Using PBE in VASP, we calculate the change in volume per atom of 9 cadmium-doped crystals that contain oxygen one by one until a value of -0.58 %, within 0.10 %, turns up. From earlier calculations, the distance to the site's neighbours of each candidate is already known:

| candidate | crystal structure | defect | mean distance to neighbours (Å) |
|---|---|---|---|
| NaCrO2 | C2/m | Cd-doped, cell of 32 atoms | 2.4123 |
| LiNbO3 | R-3 | Cd-doped, cell of 40 atoms | 2.3138 |
| SrTiO3 | cubic perovskite | Cd-doped, cell of 40 atoms | 2.7758 |
| Mg2Zn3O5 | R3m | Cd-doped, cell of 30 atoms | 2.1988 |
| Al2Ga2GeO8 | C2/m | Cd-doped, cell of 26 atoms | 2.2207 |
| Al3InO6 | R3 | Cd-doped, cell of 40 atoms | 2.2665 |
| ScAlIn2O6 | R3 | Cd-doped, cell of 40 atoms | 2.2426 |
| LiAg2AsO4 | I-42m | Cd-doped, cell of 32 atoms | 2.3181 |
| AlGa3O6 | R3 | Cd-doped, cell of 40 atoms | 2.2175 |

Among cadmium-doped crystals that contain oxygen, a larger distance to the site's neighbours has mostly gone with a smaller change in volume per atom in earlier results, and this guides which candidate we try.

For Cd-doped Al3InO6, the first crystal calculated, the change in volume per atom is 0.39 %.

The value is above the target. A larger distance to the site's neighbours is therefore sought, and Cd-doped NaCrO2 (2.4123 Å) is calculated next, giving 2.46 %.

Cd-doped NaCrO2 does not follow the rule of thumb: its result lies further from the target. Other things besides the distance to the site's neighbours matter, and the search continues. A larger distance to the site's neighbours is needed after this high result, and Cd-doped SrTiO3, at 2.7758 Å, is calculated next, giving -0.55 %.

The value is within the tolerance, so the search ends with this crystal after three runs.